Adjusting the share of Zn replaced by Mg to reach a set Poisson's ratio in Zn4TeS3 (Amm2)

Using PBE in VASP, we determined the share of Zn replaced by Mg required for the Poisson's ratio of Zn4TeS3 (Amm2) to equal 0.326 within 0.003. Runs are available at 25, 50, 75 and 100 % and at no other settings.

At 25 %, the initial run gave a value of 0.306. The result at the limiting setting was too low, which left a single direction open for the search. The value obtained with 50 % was 0.318. A linear estimate based on the last two runs places the target near 67 %. We therefore calculated at 75 %, the closest available setting, and obtained 0.331. Although the target of 0.326 is bracketed by the results for 50 % and 75 %, two neighbouring settings, neither lies within the tolerance, so the search stops without a match. The closest result is 0.331, obtained with 75 %. Interpolating linearly, the target would be reached at roughly 65 %.

All of the runs discussed so far are collected in the following table, in the sequence in which they were performed.

```
share replaced (%),Poisson's ratio
25,0.306
50,0.318
75,0.331
```